We wish to identify which of 10 crystals that contain niobium comes within 0.02 Å of a mean nearest-neighbour distance of 2.62 Å. Each candidate is calculated separately in MACE 0.3.16 with MACE-MPA-0.

Before we begin, we collect the known values of mean atomic mass for all candidates in a table.

| candidate | structure | mean atomic mass (u) |
|---|---|---|
| Zr2HfNb2C2N3 | Imm2 | 61.28 |
| TiTaNb2O8 | Pm | 45.22 |
| Hf2TiNbSi4 | Pmmm | 76.26 |
| Nb3CN2 | Pmmn | 53.12 |
| Hf3Nb2S10 | I4/mmm | 69.46 |
| BaSrHfNbO6 | Pmmm | 59.23 |
| MgNbC2 | P4/mmm | 35.31 |
| HfNbO4 | P-42_1m | 55.90 |
| Nb6GaGe | Pm-3 | 87.47 |
| TiNbN2 | Imma | 42.20 |

Among crystals that contain niobium, a higher mean atomic mass has mostly gone together with a larger mean nearest-neighbour distance in earlier results. This helps us decide which candidate to try next.

Our starting candidate is Nb3CN2, whose mean nearest-neighbour distance is found to be 2.20 Å.

We are below the target, so we look for a higher mean atomic mass. The choice falls on Hf2TiNbSi4, with 76.26 u, which gives 2.63 Å.

This crystal meets the target within the tolerance, which concludes the search.